The question is at which isotropic strain the shortest interatomic distance of Pt (Pm-3m) reaches 2.55 Å, within 0.01 Å. I answered it with PBEsol calculations in the unnamed plane-wave code. The setup allows runs at -1.76, 0, +0.91 and +1.34 % and at no other settings.

I started at +1.34 %, which gives 2.62 Å. The value so far is too high. Since stretching the lattice lengthens the bonds, the next run was 0 %, which gave 2.59 Å.

A straight line through the last two runs reaches the target at about −1.79 %. The nearest available setting is −1.76 %, which gives 2.54 Å. The result is within the tolerance. The search is finished after three runs.